Suppose we need the minimum direct gap of ZrGeO4 (I4_1/a) to be 4.21 eV, within 0.03 eV. Calculations with PBEsol in GPAW 26.7.0 tell us which biaxial strain in the (001) plane achieves this. All structures were first relaxed with HSE06 and then used as they were. Calculations are available only at the following settings: -1.5, -0.75, 0, +0.75 and +1.5 %.

The search opens with a run at -0.75 %, which gives 4.09 eV. Since the result is too low and one point says nothing about the trend, we add a run at -1.5 %. It gives 4.21 eV. With that, the target is met within the tolerance, and the search ends.